Using UPET with PET-OMat-S, we determined which share of In replaced by Ga brings the volume per atom of InSb (zinc blende) to 29.97 Å³, allowing a deviation of 0.30 Å³. Runs are available at 0, 25, 50, 75 and 100 % and at no other settings.

We began at 50 %, which yields 33.23 Å³. As the result lies above the target and one point alone does not show which way to proceed, we tried 100 % next, obtaining 30.02 Å³. This lies within the tolerance, and the search ends here.